### Setting the strain along [010] under uniaxial stress to obtain a target transverse strain for Si9Ge (Cm)

Our question concerns Si9Ge (Cm): what strain along [010] under uniaxial stress brings its transverse strain to 0.506 %, give or take 0.050 %? To find out, we run Tersoff calculations in LAMMPS. You are limited to the settings -2, -1, +1 and +2 %, and no runs can be made at values in between.

The first calculation, at -1 %, yields 0.260 %.

Our current result is too low, and we know that a crystal that is stretched in one direction usually shrinks across it. This tells us which side of the range to search, and the next run, with -2 %, gives 0.533 %. The result is within the accepted tolerance, so we can stop.